Finding an electron affinity match among films with (11-20) faces

Which of 13 films with (11-20) faces has an electron affinity of 3.193 eV, within 0.050 eV? Candidates are calculated one by one with HSEsol in the unnamed plane-wave code. Geometry came from a prior PBE relaxation.

Band gap of the candidates, from earlier calculations:

```
candidate            crystal structure                     film  band gap (eV)
ZnHg2SeS2(11-20)                  P3m1                    8.3 Å           1.73
Ga3SbAs2(11-20)                   P3m1                    8.4 Å           1.39
MgZn2O3(11-20)                    P3m1                    8.2 Å           3.20
AlGa2In2As5(11-20)                 R3m                    4.2 Å           2.27
LaAgO2(11-20)                 P6_3/mmc                    9.6 Å           3.57
CoAgO2(11-20)                 P6_3/mmc                    4.3 Å           1.40
SnPb4Te2Se3(11-20)                 R3m                    8.9 Å           1.43
ScInN2(11-20)                        –   7 Å, Sc at the surface           2.27
Si3Sn(11-20)                       R3m          6.1 Å, H-capped           2.03
AlInCu2O4(11-20)                 P-3m1                    7.8 Å           1.48
Al2Ga2InSb5(11-20)                 R3m                    8.9 Å           1.24
ZnAlInO4(11-20)                    R3m                    6.6 Å           3.18
Li5Ga5Te8Se2(11-20)                  –  11 Å, Se at the surface           1.43
```

Guide for the selection: in earlier results for films with (11-20) faces, band gaps and electron affinities mostly move in opposite directions. Starting point CoAgO2(11-20), result 4.313 eV. This is too high, so a crystal with a larger band gap comes next: ScInN2(11-20), whose band gap is 2.27 eV. It gives 2.994 eV. Line through the last two results: band gap ≈ 2.14 eV. Nearest candidate left is Si3Sn(11-20) at 2.03 eV. It gives 3.196 eV. This crystal is the one the search was looking for.